Task: find the pressure at which the lattice parameter a of Mg3Zn3Cd2O8 (Cm) reaches 22.010 Å, within 0.040 Å. We answer this with r2SCAN calculations in VASP. Pick the setting from this list: 0, 3, 6 and 12 GPa. Other values cannot be run.

Run 1 is at 12 GPa. We get 21.917 Å.

The current value is too low. Because pressure usually shortens the lattice parameters, the next setting is 6 GPa. This run gives 22.126 Å. No setting meets the tolerance. The neighbouring settings 6 GPa and 12 GPa give results on either side of 22.010 Å. The better of the two is 12 GPa, at 21.917 Å. Linear interpolation puts the target near 9.3 GPa.